Here the aim is to adjust the pressure until the c-axis product of resistivity and mean free path of NbN (WC type) comes within 0.20 ×10⁻¹⁶ Ω m² of 71.78 ×10⁻¹⁶ Ω m². Each run is a calculation with PBEsol in the unnamed code. In the present case, a calculation can be run at 0, 1.5, 3 and 4.5 GPa only.

A first calculation is made at 3 GPa. The result is 72.30 ×10⁻¹⁶ Ω m². So far the result is too high. To find out which direction lowers it, we try 4.5 GPa and obtain 71.28 ×10⁻¹⁶ Ω m². The results for 3 GPa and 4.5 GPa bracket the target of 71.78 ×10⁻¹⁶ Ω m², and there is no setting between them. Neither result lies within the tolerance. The best we can report is 4.5 GPa, which gives 71.28 ×10⁻¹⁶ Ω m², together with a linear estimate of about 3.8 GPa for the setting that would meet the target.